The task was to identify, among 9 crystals of space group P-3m1, a crystal with a minimum direct gap of 0.56 eV ± 0.10 eV. I calculated candidates one by one using PBEsol in the unnamed code.

The table below gives the formation energy of each candidate, taken from earlier calculations.

```
candidate   formation energy (eV/atom)
Sr2TiGeO6                        −2.60
La2O3                            −3.47
Ti3SnPb2O9                       −2.34
Rb4TaGaF12                       −3.00
Rb4VGaF12                        −2.83
Sr3SeS2                          −2.16
Ba3Zr2TiO9                       −3.33
Hf2GeN4                          −0.81
Hf2SnO6                          −2.83
```

Earlier results for crystals of space group P-3m1 show that those with a higher formation energy mostly have a smaller minimum direct gap. I use this to guide the choice.

1. Starting candidate: Ba3Zr2TiO9, result 2.75 eV.
2. To bring the value down, I picked Sr3SeS2, with a higher formation energy (−2.16 eV/atom), and got 2.62 eV.
3. The result is above the target. Next came Hf2GeN4, with a higher formation energy of −0.81 eV/atom, which gave 0.61 eV.

This crystal is the one I was looking for.